### Search for the pressure that gives HfO2 (fluorite) a target lattice parameter a

The search concerns HfO2 (fluorite): which pressure gives a lattice parameter a of 5.02 Å, within 0.01 Å? It is carried out with PBE in Quantum ESPRESSO. Runs can be performed at the following settings only: 0, 4, 8 and 12 GPa.

The search begins at 0 GPa, which gives 5.09 Å. The value so far is too high. Since pressure usually shortens the lattice parameters, 4 GPa was run next. It gave 5.07 Å. A straight line through the last two runs reaches the target at about 14.0 GPa. The nearest available setting, 12 GPa, gives 5.02 Å. The target is reached within the tolerance, and the search is stopped.